**Dependence of the phonon-limited hole mobility at 300 K of BP (zinc blende) on the shear strain between [110] and [001]**

A search was made for the shear strain between [110] and [001] at which the phonon-limited hole mobility at 300 K of BP (zinc blende) equals 3279.4 cm²/(V s) to within 100.0 cm²/(V s), using PBEsol as implemented in Quantum ESPRESSO 7.5. The mobility also draws on other calculations: HSE06 bands from VASP, and GGA electron–phonon couplings from Quantum ESPRESSO. Only the settings 0, +1.12, +2.25 and +3.38 % can be examined, as the runs are restricted to these values.

Starting at 0 %, the calculation gives 1014.0 cm²/(V s).

With the first run placed at one end of the range of settings and its result too low, the remaining candidates all lay on one side, and the following run, at +2.25 %, gave 2667.1 cm²/(V s).

The straight line connecting the two latest results crosses the target at about +3.1 %, and the nearest available choice, +3.38 %, gives 3263.7 cm²/(V s).

The target is thus reached at +3.38 %, where the calculation gives 3263.7 cm²/(V s).